**The maximum zone-centre phonon frequency without LO shift of crystals that contain titanium and the choice of a crystal**

The question is which of 12 crystals that contain titanium has a maximum zone-centre phonon frequency without LO shift of 422.60 cm⁻¹, within 20.00 cm⁻¹. The maximum zone-centre phonon frequency without LO shift is calculated with SevenNet-l3i5 in SevenNet, one candidate at a time. For each candidate the mean nearest-neighbour distance is known from earlier calculations and appears in the following table.

```json
[
  {"candidate": "TiAl2Mo", "structure": "Amm2", "mean nearest-neighbour distance (Å)": 2.7481},
  {"candidate": "Ti2TaWSi4", "structure": "Pmm2", "mean nearest-neighbour distance (Å)": 2.6076},
  {"candidate": "TiAlAs2", "structure": "P-4m2", "mean nearest-neighbour distance (Å)": 2.5002},
  {"candidate": "Ti2TaW", "structure": "F-43m", "mean nearest-neighbour distance (Å)": 2.8062},
  {"candidate": "TiAlCo2", "structure": "P4/mmm", "mean nearest-neighbour distance (Å)": 2.5273},
  {"candidate": "TiCu", "structure": "R-3m", "mean nearest-neighbour distance (Å)": 2.7471},
  {"candidate": "HfTi2TaO8", "structure": "P-4m2", "mean nearest-neighbour distance (Å)": 1.9769},
  {"candidate": "TiVO4", "structure": "I-4m2", "mean nearest-neighbour distance (Å)": 1.9395},
  {"candidate": "Ti3In", "structure": "P6_3/mmc", "mean nearest-neighbour distance (Å)": 2.9295},
  {"candidate": "Hf2Ti2CN3", "structure": "R-3m", "mean nearest-neighbour distance (Å)": 2.2010},
  {"candidate": "TiTaGe2O6", "structure": "Fm-3m", "mean nearest-neighbour distance (Å)": 2.1327},
  {"candidate": "La2TiZnO6", "structure": "Fm-3m", "mean nearest-neighbour distance (Å)": 2.1161}
]
```

In crystals that contain titanium, as earlier results show, the maximum zone-centre phonon frequency without LO shift mostly falls as the mean nearest-neighbour distance rises, being lower where the mean nearest-neighbour distance is larger, and the choice follows this. The calculation for TiTaGe2O6, taken first, yields 872.92 cm⁻¹. Since the result lies above the target, the next candidate should have a larger mean nearest-neighbour distance. The choice is Ti2TaW (2.8062 Å), giving 216.67 cm⁻¹. A linear estimate from the last two results places the target near a mean nearest-neighbour distance of 2.5949 Å. The closest remaining candidate is Ti2TaWSi4 (2.6076 Å), which gives 410.78 cm⁻¹. This crystal matches the target, and the search ends here.